To find the strain along [1-100] under uniaxial stress at which BN (P6_3/mmc) has a volume per atom of 8.72 Å³ (within 0.02 Å³), I ran a series of r2SCAN+rVV10 calculations with VASP. Only -1.5, 0, +1.5 and +3 % are available as settings for the runs.

The search begins at +3 %, which gives 9.09 Å³. The value so far is too high, and since stretching a crystal usually gives it more volume, the next setting to try is 0 %, which gives 8.85 Å³.

Drawing a straight line through the two most recent points puts the target near −1.6 %, so the next run is at −1.5 %, the closest setting available, and it yields 8.73 Å³. The result is within the tolerance, which ends the search after three runs.